Calculations with Stillinger-Weber in LAMMPS are used to find the strain along [1-100] under uniaxial stress at which CdSe (wurtzite) attains a uniaxial stress of −1.94 GPa, to within 0.20 GPa. Runs can be carried out at -2.4, -1.2, +1.2 and +2.4 %, and at no other setting.

Starting at +1.2 %, the calculation returns 0.96 GPa. It is known that more stretching needs more tensile stress. As the result so far is too high, the search moves to −1.2 %, where the value is −1.04 GPa. Following a straight line through the two latest results leads to about −2.3 %. The nearest setting, −2.4 %, produces −1.98 GPa. The target of −1.94 GPa is thereby met within the tolerance, and the search ends after three runs.